**Progress report: searching films with (100) faces for a chosen ionisation energy**

Which of the 12 films with (100) faces reaches an ionisation energy of 8.43 eV, within 0.07 eV? We answer this by calculating candidates one at a time with LDA in CP2K. The crystal structures were relaxed beforehand with r2SCAN, a different method from the one used for these values.

We start from the band gap of each candidate, which earlier calculations provide:

```
candidate       crystal structure             film  band gap (eV)
YSc2InN4(100)              I4/mmm            9.3 Å            0.9
TiGeO4(100)               P-42_1m            4.6 Å            2.9
Cu2SnTe3(100)                Imm2            4.3 Å            0.3
Si3Sn(100)                   P2/m  5.7 Å, H-capped            1.3
CsCrCl3(100)                 C2/m           12.4 Å            0.2
In3SbAsP(100)                Imm2            8.7 Å            0.5
InAgS2(100)                Pna2_1           10.5 Å            0.8
La2SbTe3(100)              P4/nmm            8.8 Å            0.2
In5As4P(100)                I-4m2            6.4 Å            0.4
ZnCd2Se2S(100)              I-4m2            6.3 Å            1.5
Hg5TeSe4(100)               I-4m2            6.6 Å            0.6
MnSeO3(100)                  Pnma            9.0 Å            0.9
```

For films with (100) faces, previous results suggest that the band gap and the ionisation energy tend to rise together: a larger band gap mostly means a higher ionisation energy. The search makes use of this.

Our first calculation was for Si3Sn(100). Its ionisation energy is 4.95 eV. This falls short of the target. A candidate with a larger band gap is needed, and TiGeO4(100), with a band gap of 2.9 eV, gives 8.39 eV. This is within the tolerance, so this crystal is the one sought.